The lattice parameter b of SnS (Cmc2_1) is to reach 11.6252 Å, within 0.0100 Å, by a suitable choice of share of S replaced by Se. Calculations with r2SCAN+rVV10 in VASP 6.6.1 find it. We may compute the crystal at 0, 25, 62.5, 87.5 and 100 % and at no other setting.

We begin at 0 % and obtain 11.4728 Å. Since the first run sat at the end of the range and came out too low, the search can move in one direction only. Step: 25 %, giving 11.5331 Å. Drawing a straight line through the last two points puts the target near 63 %. We run the nearest setting, 62.5 %, and get 11.6218 Å. Close enough to 11.6252 Å, within the tolerance. Done.